Among 11 sheets that contain bromine, we look for one whose ionisation energy is 5.5 eV, allowing 0.1 eV. Each candidate's ionisation energy is calculated in turn using HSE06@PBE in GPAW. The crystal structures had been relaxed beforehand with a different method, rev-vdW-DF2. The following table gives the band gap of every candidate, as found in earlier calculations.

```
candidate                  form  band gap (eV)
Ge2PBr             single layer           1.73
PbBr2      parallel, Br over Pb           3.50
InBr               single layer           3.20
WBr2O2             single layer           1.87
Sn2AsBr                2 layers           0.71
SnPbBr4            single layer           3.06
MoBr2O2                2 layers           2.28
WMoBr4O4               2 layers           2.17
Ge2BrN                 2 layers           1.35
PbBrF                  2 layers           3.70
GaSBr              single layer           2.27
```

Among sheets that contain bromine, a larger band gap has mostly gone together with a higher ionisation energy in earlier results. This trend, which we apply only within sheets that contain bromine, guides our choice. We start with WBr2O2 and obtain an ionisation energy of 7.5 eV. Since the result is above the target, we turn to a crystal with a smaller band gap, namely Sn2AsBr (0.71 eV). It gives 5.3 eV. As this falls short, the next choice is Ge2BrN, whose band gap of 1.35 eV is larger, and its result is 5.5 eV. This is the crystal we were looking for, so the search ends here after three runs.